One at a time, candidates from 15 crystals of three elements are calculated with PBEsol in VASP 6.6.1 until one shows a maximum zone-centre phonon frequency without LO shift of 298.71 cm⁻¹, within 30.00 cm⁻¹.

The volume per atom of every candidate is known from previous calculations and is collected in the following table.

| candidate | structure | volume per atom (Å³) |
|---|---|---|
| Cs2BrCl | Heusler | 36.2 |
| LiAuSn | P6_3/mmc | 18.9 |
| CsClO3 | P2_1/m | 22.1 |
| AgAsS | Pnma | 22.7 |
| TiVSi2 | R-3m | 15.0 |
| GaAgO2 | P3m1 | 13.2 |
| YAl3N4 | Pm-3m | 10.3 |
| BSbN2 | P3m1 | 10.6 |
| Tl3AsS3 | R3m | 25.7 |
| NaSrAs | half-Heusler | 30.4 |
| Ca2IN | R-3m | 22.1 |
| Mg4TeSe3 | Cm | 27.8 |
| Hf3Ti2C5 | Immm | 11.3 |
| K2NiO2 | I4/mmm | 19.4 |
| BaPbO3 | cubic perovskite | 15.8 |

Previous results for crystals of three elements show volume per atom and maximum zone-centre phonon frequency without LO shift mostly moving in opposite directions, those with a larger volume per atom having a lower maximum zone-centre phonon frequency without LO shift. This guides the selection.

First, GaAgO2 is calculated. Its maximum zone-centre phonon frequency without LO shift comes out as 717.64 cm⁻¹. Too high a result calls for a larger volume per atom. The choice falls on Tl3AsS3, whose volume per atom is 25.7 Å³, and it gives 342.88 cm⁻¹. A linear estimate from the last two results places the target near a volume per atom of 27.2 Å³. The closest remaining candidate is Mg4TeSe3, at 27.8 Å³, which yields 300.55 cm⁻¹. With this result the search is complete after three runs, and this crystal is the one sought.